Finding the biaxial strain in the (010) plane that gives ZrHfO4 (P2_1) a chosen density

For ZrHfO4 (P2_1), we search for the biaxial strain in the (010) plane that brings the density to 8.195 g/cm³, accepting any result within 0.030 g/cm³. All runs use PBEsol in VASP 6.6.1. Runs are available at -1.5, 0, +1.5 and +3 % and at no other settings.

At 0 %, the starting point, the calculation yields 8.352 g/cm³.

The value obtained so far is too high. Since stretching a crystal usually lowers its density, the next run uses +1.5 %, which gives 8.183 g/cm³.

With this result inside the tolerance, we stop after two runs.

By interpolation between the runs, exactly 8.195 g/cm³ would fall at roughly +1.39 %.